# Picking a crystal by its change in volume per atom among bismuth-doped crystals

The goal: among 13 bismuth-doped crystals, find a change in volume per atom of 1.46 %. Within 0.20 % is fine. The change in volume per atom comes from r2SCAN, run in VASP 6.6.1, candidate by candidate.

Here is what earlier calculations give for the distance to the site's neighbours of each candidate.

| candidate | crystal structure | defect | mean distance to neighbours (Å) |
|---|---|---|---|
| Si4Sn | C2/m | Bi-doped, cell of 30 atoms | 2.6923 |
| Si11Ge3 | Cm | Bi-doped, cell of 28 atoms | 2.6724 |
| AlGaTeS2 | Imm2 | Bi-doped, cell of 30 atoms | 2.7064 |
| Nb2VCN2 | P-6m2 | Bi-doped, cell of 24 atoms | 2.3707 |
| Zn4GeSnO8 | F-43m | Bi-doped, cell of 28 atoms | 2.3222 |
| MnCd3Te4 | Pmm2 | Bi-doped, cell of 32 atoms | 2.8445 |
| SiSn2C | P-4m2 | Bi-doped, cell of 32 atoms | 2.5404 |
| Si9Ge | R3m | Bi-doped, cell of 40 atoms | 2.6199 |
| HfSnS4 | Imma | Bi-doped, cell of 24 atoms | 2.7219 |
| Cd4Se3S | P3m1 | Bi-doped, cell of 32 atoms | 2.8258 |
| Pd2Si | P-62m | Bi-doped, cell of 27 atoms | 2.6789 |
| Ga3AlAs4 | P3m1 | Bi-doped, cell of 32 atoms | 2.6276 |
| SiGe | wurtzite | Bi-doped, cell of 36 atoms | 2.6497 |

We look at earlier results for bismuth-doped crystals. Those with a larger distance to the site's neighbours mostly show a smaller change in volume per atom. So we choose with that in mind. For Bi-doped MnCd3Te4, the change in volume per atom is 0.22 %. That's our starting point. Below target. Next is Bi-doped HfSnS4, whose distance to the site's neighbours is smaller, at 2.7219 Å. We get 2.42 %. The straight line through the last two results hits the target near 2.7754 Å in distance to the site's neighbours. Of the crystals left, Bi-doped Cd4Se3S is nearest, with 2.8258 Å. It comes out at 1.60 %. That matches 1.46 %. This is the one. It took three runs.